We look for the biaxial strain in the (110) plane that brings the density of LaNiBN (P4/nmm) to 7.012 g/cm³ (tolerance 0.009 g/cm³), calculating with CHGNet 0.3.0 in the chgnet package. The calculations can be run at 0, +0.8, +1.6 and +2.4 % and at no other settings.

We start at +2.4 % and obtain 6.905 g/cm³. So far the result is too low. It is known that stretching a crystal usually lowers its density, so +1.6 % is the next setting to try. It gives 6.959 g/cm³.

A linear estimate from the last two points puts the target near +0.81 %. We run at +0.8 %, the closest setting, and get 7.011 g/cm³. This is within the tolerance, so the search ends.